**Screening crystals of four elements for a target band gap**

This search looked for a crystal among 12 crystals of four elements whose band gap was 1.8 eV to within 0.1 eV. Each candidate was calculated separately with LDA in CP2K. Before these calculations, the structures had been relaxed with PBEsol. Values of mean atomic mass, available in advance for all candidates, are listed here.

\begin{tabular}{lr}
\hline
candidate & mean atomic mass (u) \\
\hline
NaYSn2O6 (P4/mmm) & 44.5 \\
NaH2ClO (Cmcm) & 15.3 \\
Na4Mn4As3P (P4mm) & 47.3 \\
Al2Ga3InN6 (R3) & 38.5 \\
LaYAl2O6 (I-42m) & 37.8 \\
Mg2SiSnN4 (I-4) & 31.4 \\
Al2Ga2SiO8 (C2/m) & 26.9 \\
Zn4SiGeO8 (P3m1) & 35.0 \\
MgTiGeO5 (Amm2) & 28.1 \\
YSc2InN4 (Pmm2) & 43.7 \\
AlGa3As2N2 (Cmm2) & 51.8 \\
La2NiSiO6 (P4/mmm) & 46.1 \\
\hline
\end{tabular}

Earlier results for crystals of four elements showed that those with a higher mean atomic mass mostly had a smaller band gap. This guided the choice of candidates. The first calculation, for MgTiGeO5, gave 2.6 eV. The result was above the target, so the next candidate had a higher mean atomic mass. This was Zn4SiGeO8 (35.0 u), which gave 1.8 eV. This crystal was within the tolerance of the target, and the search ended after two runs.